# Adjusting share of S replaced by Se to reach a target band gap in AlInS3 (R32)

For AlInS3 (R32), the share of S replaced by Se is varied until the band gap comes to 0.90 eV within 0.06 eV, with each run calculated by r2SCAN in VASP 6.6.1. The crystal structures used here had been relaxed beforehand with PBEsol. The available settings are 0, 16.7, 50, 83.3 and 100 %, and runs at settings in between are not possible.

A first run at 100 % comes out at 0.77 eV.

Too low at the extreme setting means the remaining settings are all on one side. The next run uses 83.3 % and returns 0.92 eV.

With this result inside the tolerance, no further runs are needed.

Exactly 0.90 eV would correspond to about 85.5 %, interpolated between the runs.